Among 14 crystals of three elements, which one has a maximum zone-centre phonon frequency without LO shift of 823 cm⁻¹ (within 30 cm⁻¹)? We compute candidates singly with WC in SIESTA. The candidates and their known mean atomic masses:

| candidate | mean atomic mass (u) |
|---|---|
| Li2AgF3 (P6_3/mcm) | 29.8 |
| Li2As2C (I4/mmm) | 35.1 |
| ZnSiO3 (R32) | 28.3 |
| LaRh3B (Pm-3m) | 91.7 |
| SrHfO3 (cubic perovskite) | 62.8 |
| NaAgO (P4/mmm) | 49.0 |
| LiNbO3 (R-3) | 29.6 |
| K2PtC2 (P-3m1) | 59.5 |
| CaSnO3 (cubic perovskite) | 41.4 |
| Pb3Te2Se (I4/mmm) | 159.3 |
| Al2CoCu (P4/mmm) | 44.1 |
| GaCuSe2 (I-42d) | 72.8 |
| YScN2 (P4/mmm) | 40.5 |
| Zn3TeS2 (I-4m2) | 64.6 |

Among crystals of three elements, a higher mean atomic mass mostly goes with a lower maximum zone-centre phonon frequency without LO shift, according to earlier results. This guides our choice of candidates.

A first calculation for CaSnO3 yields 754 cm⁻¹.

The value lies below the target, so the next candidate has a lower mean atomic mass: YScN2 at 40.5 u, giving 528 cm⁻¹.

This result for YScN2 departs from the target despite its mean atomic mass, so the rule of thumb has limits. The search goes on. Since the value is too low, we choose LiNbO3, with a lower mean atomic mass of 29.6 u, and obtain 769 cm⁻¹.

We need a lower mean atomic mass and take ZnSiO3, with 28.3 u. It returns 803 cm⁻¹.

This meets the target 823 cm⁻¹, so this crystal is the one we look for. The search ends after four runs.